Which of 10 crystals that contain aluminium has a longitudinal speed of sound of 5.78 km/s, within 0.20 km/s? The longitudinal speed of sound is calculated for one candidate at a time, with PET-OMat-S in UPET 0.3.1. The following table gives the volume per atom of the candidates, as obtained in earlier calculations.

```
candidate             volume per atom (Å³)
Mn3Al (Fm-3m)                         11.9
Al12Cu3Pt (Im-3m)                     15.0
ScAlFe2O6 (R3)                        10.4
NbCrAlC (P6_3mc)                      13.1
YAl10InN12 (P-1)                       9.4
AlCo3Ni4 (P2/m)                       11.1
Al4GaIn7N12 (P3m1)                    13.8
Al2Pt (antifluorite)                  17.6
AlIn2Sb2P (I-4m2)                     30.9
TaAl12 (Im-3)                         17.3
```

Earlier results for crystals that contain aluminium show that those with a larger volume per atom mostly have a lower longitudinal speed of sound. This guides the choice of the next candidate.

We begin with Al2Pt, which gives 4.51 km/s.

Too low. We move to a smaller volume per atom and take Mn3Al, whose volume per atom is 11.9 Å³. The result is 6.00 km/s.

From the last two results, a linear estimate places the target near a volume per atom of 12.7 Å³. NbCrAlC, with 13.1 Å³, is the nearest candidate left and gives 7.12 km/s.

Against expectation, the result for NbCrAlC is further from the target than before. Other factors besides the volume per atom must play a role. We continue. Since the value lies above the target, TaAl12 follows, with its larger volume per atom of 17.3 Å³. It yields 5.91 km/s.

Since this is within the tolerance, this crystal is the one that was looked for.